We search 16 crystals of space group I-42m for one with an elastic constant C11 of 140 GPa, within 4 GPa. Each candidate is calculated in turn with MACE-MPA-0 in MACE. Earlier calculations give the mean nearest-neighbour distance for every candidate, as listed here.

```
candidate   mean nearest-neighbour distance (Å)
NiSn3P4                                   2.326
GaCu2BS4                                  2.088
Mg2ZnHgTe4                                2.754
MnCu2PbS4                                 2.323
MnIn2AgS4                                 2.466
KLi2PS4                                   2.315
GaTlCu2S4                                 2.359
ZnBeSn2As4                                2.405
ZrNb2GeO8                                 1.948
Zn3CdO4                                   2.033
Mg2InAgS4                                 2.491
CaIn2Se4                                  2.674
LiMg2InS4                                 2.463
Ga4GeSb2Te                                2.560
KMg2InS4                                  2.559
Mg4TeSe2S                                 2.559
```

For crystals of space group I-42m, earlier results suggest that as the mean nearest-neighbour distance rises, the elastic constant C11 tends to fall. That helps in choosing which candidate to try.

Our first choice is KLi2PS4, with a result of 55 GPa. Too low, so we pick a smaller mean nearest-neighbour distance. For GaCu2BS4, with 2.088 Å, we get 116 GPa. A linear estimate from the last two results places the target near a mean nearest-neighbour distance of 1.999 Å. The closest remaining candidate is Zn3CdO4, with 2.033 Å. It gives 140 GPa. So this is the crystal that matches the target of 140 GPa, and the search ends.